Calculations with PBEsol in VASP determine which pressure brings the Debye temperature of InAg3 (Cu3Au type) to 220.6 K, within 2.0 K. Only the settings 0, 2.5, 5 and 7.5 GPa are accessible to the calculations.

The first run, at 0 GPa, gives 208.8 K.

Because the starting setting lies at the edge of the range and its result is too low, the remaining settings all lie on one side. Of these, 5 GPa is run next and yields 231.4 K.

Fitting a straight line to the last two results puts the target near 2.6 GPa. The run is made at 2.5 GPa, the nearest available setting, and gives 220.7 K.

That lies within the tolerance, so no further run is needed. Total: three runs.